# The pressure at which Ba3SrNb2O9 (P6_3/mmc) reaches a desired effective hole mass

We look for the pressure that brings the effective hole mass of Ba3SrNb2O9 (P6_3/mmc) to 2.660 mₑ, within 0.010 mₑ, using revPBE calculations in VASP 6.6.1. The structures come from an earlier relaxation with PBE. Only the settings 0, 2, 4 and 6 GPa are available for calculation.

The first run, at 0 GPa, gives 2.462 mₑ. The search starts at an extreme setting, and the value there is too low. That leaves only one direction to go. Setting 4 GPa comes next and yields 2.554 mₑ.

The change moved the result toward the target but not all the way. A run at 6 GPa gives 2.656 mₑ. This result lies close enough to the target of 2.660 mₑ, and the search ends after three runs.

Here are all the runs, in the order they were made.

```
pressure (GPa),hole mass (mₑ)
0,2.462
4,2.554
6,2.656
```